# A target volume per atom for Mn2SiTeO7 (Cm): search over the biaxial strain in the (001) plane

The task is set for Mn2SiTeO7 (Cm). At which biaxial strain in the (001) plane does its volume per atom come to 11.559 Å³, within 0.020 Å³? Calculations with PBEsol in VASP are used to answer this. Available settings: -2.4, -1.6, -0.8 and 0 %. No other settings can be run.

The starting point is -2.4 %. There, 11.417 Å³ is found.

-0.8 % is chosen next. The reason is that the current value is too low and stretching a crystal usually gives it more volume. The run at -0.8 % gives 11.690 Å³.

The last two runs are joined by a straight line. It meets the target at about -1.57 %. At -1.6 %, the nearest setting, 11.551 Å³ is found.

This lies within the tolerance of the target. The search is finished after three runs.